Which of 12 crystals of space group I-42m has an elastic constant C13 of 35.93 GPa, within 1.00 GPa? The elastic constant C13 is calculated with PET-OMat-S in UPET, one candidate at a time. For reference, the mean nearest-neighbour distance of each candidate, known from previous calculations, is tabulated here.

```
candidate	mean nearest-neighbour distance (Å)
Mg2AlCuTe4	2.68
AlFe6PN2	1.99
Ga2FeSe4	2.44
Mg2AlCuS4	2.33
Ag2HgSiTe4	2.67
TaCu3Se4	2.44
Al4As3P	2.43
Mg2AlCuSe4	2.47
Zn2AlAuTe4	2.68
Ca2GaAgSe4	2.59
Ca2GaCuSe4	2.57
MgCu2SiSe4	2.39
```

In earlier results for crystals of space group I-42m, the elastic constant C13 is mostly lower where the mean nearest-neighbour distance is larger. This was taken as a guide for the search among crystals of space group I-42m.

For Ca2GaAgSe4, taken first, the elastic constant C13 is found to be 33.88 GPa. Below target, hence a candidate with a smaller mean nearest-neighbour distance: Ca2GaCuSe4 (mean nearest-neighbour distance 2.57 Å) gives 36.23 GPa. This crystal is the one sought, and the search ends here.